### Determination of the strain along [001] under uniaxial stress that gives Mg3Cu5 (C222) a specified density

The search concerns Mg3Cu5 (C222) and asks which strain along [001] under uniaxial stress brings its density to 5.752 g/cm³, within 0.005 g/cm³. The answer is obtained from PET-MAD-S 1.6 calculations in UPET. Calculations are available only at -2, -1, 0, +1 and +2 %.

At 0 %, the starting point, the calculation gives 5.792 g/cm³. Stretching a crystal usually lowers its density, as is known. As the value so far is too high, the search continues with +1 %, which produces 5.769 g/cm³.

A straight line through the last two runs reaches the target at about +1.7 %. The nearest available setting lies at +2 %, where the result is 5.750 g/cm³. This lies within the tolerance, and no further runs are required.